Finding a crystal with the required band gap among crystals of space group P1

Task: among 12 crystals of space group P1, identify one whose band gap is 1.650 eV to within 0.200 eV. The band gap is obtained with PBEsol calculations in Quantum ESPRESSO, one crystal at a time.

For reference, earlier calculations provide the formation energy of every candidate:

| candidate | formation energy (eV/atom) |
|---|---|
| ZnCu2GeTe2Se2 | -0.22 |
| Si3GeSnC | 0.22 |
| CdCu2GeS4 | -0.43 |
| AlGa6InN8 | -0.62 |
| SiGeC2O8 | -1.60 |
| Nb4AsP3O16 | -2.15 |
| Fe4SbAs3S4 | -0.55 |
| Zn2CdHg7Te10 | -0.19 |
| PtSn3P2 | -0.27 |
| ZrHf2Si3O12 | -3.07 |
| Zn4Cd6TeSe3S6 | -0.62 |
| YZn2InSi2N6 | -0.87 |

Earlier results for crystals of space group P1 show that those with a higher formation energy mostly have a smaller band gap. This guides the choice. The first candidate is ZrHf2Si3O12. Its band gap comes out at 4.739 eV. Too high, so SiGeC2O8 is tried next, with its higher formation energy of -1.60 eV/atom. Result: 4.747 eV. Contrary to the rule of thumb, SiGeC2O8 took the result further from the target. The formation energy alone does not decide the matter, and we go on. Since the value exceeds the target, we choose a higher formation energy: Si3GeSnC (0.22 eV/atom), which gives 0.212 eV. A linear estimate from the last two results gives a formation energy of roughly -0.36 eV/atom. The closest remaining candidate is CdCu2GeS4, at -0.43 eV/atom, which gives 0.219 eV. Below target, so the next candidate has a lower formation energy. This is YZn2InSi2N6, at -0.87 eV/atom, giving 1.894 eV. Above target, so the next candidate has a higher formation energy. This is AlGa6InN8, at -0.62 eV/atom, giving 1.673 eV. That is close enough to the target, so this crystal is the answer.